# RbBr (rock salt): the biaxial strain in the (001) plane that gives a chosen minimum direct gap

At which biaxial strain in the (001) plane does the minimum direct gap of RbBr (rock salt) reach 4.51 eV, within 0.01 eV? Calculations with vdW-DF-cx in SIESTA 5.4.2 answer this. Calculations can be done at -1.6, -0.8, 0, +0.8 and +1.6 % and at no other setting.

The first run, at -0.8 %, gives 4.59 eV. The value is too high. Since a single run does not show the direction, a second one follows at -1.6 % and gives 4.62 eV. A straight line through the last two runs reaches the target at about +1.33 %. The nearest setting available is +1.6 %, which gives 4.47 eV. A straight line through the two latest results crosses the target near +0.75 %. The closest available setting is +0.8 %, and it yields 4.51 eV. The result lies close enough to 4.51 eV, so the search stops after four runs.